Using the unnamed code with r2SCAN, we search for the strain along [111] under uniaxial stress at which the mean nearest-neighbour distance of MgAl2O4 (spinel) comes to 1.9236 Å within 0.0006 Å. Runs can be carried out at -1.2, 0, +1.2 and +2.4 % but not in between or beyond these settings.

At 0 %, the starting point, the result is 1.9209 Å.

So far the value is too low. Since stretching a crystal usually moves its atoms apart, the next run moves to the side that this points to, with +2.4 %, and gives 1.9266 Å.

A linear estimate through the two most recent results points to about +1.1 %. At +1.2 %, the nearest setting available, we get 1.9237 Å.

This is close enough to the target of 1.9236 Å, within the tolerance, and the search ends after three runs.

For reference, every run described above is collected in the following table, in the order it was carried out.

```
strain (%)  mean nearest-neighbour distance (Å)
0                                        1.9209
2.4                                      1.9266
1.2                                      1.9237
```